The target was a minimum direct gap of 1.39 eV, within 0.06 eV, and the candidates were 13 crystals that contain aluminium. I calculated them one at a time with PBEsol in ABINIT 10.8.3. The mean nearest-neighbour distance of each candidate was already known from earlier calculations:

```
candidate,mean nearest-neighbour distance (Å)
CsRbAl2Cl6 (F-43m),2.651
AlGa3P4 (I-42m),2.359
AlCuO2 (R-3m),1.869
AlCuTe2 (I-42d),2.581
AlGa3P4 (P3m1),2.358
Y2AlN3 (P-3m1),2.282
AlN (wurtzite),1.891
AlInO3 (R-3c),1.942
AlGa2N3 (Cc),1.913
Al3InSb2As2 (P-4m2),2.572
Al2InAs2P (P3m1),2.444
Al2BP3 (P3m1),2.167
Al2CuAgSe4 (I-4),2.431
```

For crystals that contain aluminium, a larger mean nearest-neighbour distance had mostly gone with a smaller minimum direct gap in earlier results. I chose candidates with that in mind.

I started with Al3InSb2As2, which gave 0.83 eV.

That was too low, so I took a crystal with a smaller mean nearest-neighbour distance next: Al2CuAgSe4, with a mean nearest-neighbour distance of 2.431 Å. It gave 0.90 eV.

The result fell short, so the next pick was AlGa3P4 (P3m1), which has a smaller mean nearest-neighbour distance (2.358 Å). That gave 1.41 eV.

That matched the target of 1.39 eV within the tolerance, which made this crystal the answer.